## The share of P replaced by As at which LiMgP (half-Heusler) attains a given volume per atom

The task is to find the share of P replaced by As that brings the volume per atom of LiMgP (half-Heusler) to 17.902 Å³, within 0.100 Å³, with MACE-MPA-0 calculations in MACE. Runs could be performed at 0, 25, 50, 75 and 100 % and at no other settings.

The search starts at 50 %, which gives 18.966 Å³. The value exceeds the target, and the way to go is not yet known. A run at 100 % gives 20.062 Å³. A linear estimate from the last two runs puts the target near 1 %. The closest setting available is 0 %, which gives 17.903 Å³. With this value inside the tolerance, no further runs are needed.